There are 10 candidates, all crystals that contain germanium. The goal is an effective hole mass of 2.5 mₑ, with a tolerance of 0.1 mₑ. Calculations use MS2 in GPAW 26.7.0, one crystal at a time. The geometries are r2SCAN-relaxed.

Earlier calculations supply the band gap for each candidate. The table below gives them.

| candidate | structure | band gap (eV) |
|---|---|---|
| Si2GeSnO8 | Imm2 | 3.15 |
| Tl2GeSnCl6 | Pm | 3.09 |
| NaGeNO | R3m | 0.74 |
| ZrSi2GeO8 | Imm2 | 3.15 |
| SiGe2SnO8 | C2/m | 2.08 |
| Mg2TiGeO6 | Cc | 4.04 |
| TiSi2GeO8 | Imm2 | 2.29 |
| Mg2GeSnO6 | Cc | 2.48 |
| Ge7C5 | R3 | 0.69 |
| ZrGeO4 | I-4m2 | 3.32 |

Among crystals that contain germanium, a larger band gap mostly goes with a larger effective hole mass. Earlier results show this. The choice of candidate follows it.

First up: Mg2GeSnO6, with a calculated effective hole mass of 4.6 mₑ.

The result is too high. Next is Ge7C5, with a smaller band gap (0.69 eV). It gives 0.3 mₑ.

By a linear estimate, the target lies near a band gap of 1.61 eV. The next candidate is SiGe2SnO8 (2.08 eV), the closest left. It gives 1.4 mₑ.

The value lies below the target. A candidate with a larger band gap is needed. TiSi2GeO8, at 2.29 eV, gives 1.5 mₑ.

The target of 2.5 mₑ was not reached. The results point to a band gap between 2.29 eV and 2.48 eV for the wanted crystal. This follows from the rule that guided the search. No untried candidate has a band gap in that window. The best result was 1.5 mₑ, for TiSi2GeO8.